Biaxial strain in the (0001) plane needed for a chosen volume per atom in MgSe (wurtzite)

Question: at which biaxial strain in the (0001) plane does the volume per atom of MgSe (wurtzite) reach 26.34 Å³, within 0.05 Å³? We answer this with PET-OMat-S+D3(BJ) calculations in UPET. Runs are only possible at -2, -1, 0, +1 and +2 %.

The first run, at −2 %, gives 25.34 Å³. So far the result is too low. From physics, stretching a crystal usually gives it more volume. The next setting is chosen on the side this points to. 0 % gives 25.87 Å³. A straight line through the last two points hits the target near +1.8 %. Running at +2 %, the closest setting, gives 26.34 Å³. This matches 26.34 Å³ within the tolerance. No further runs are needed.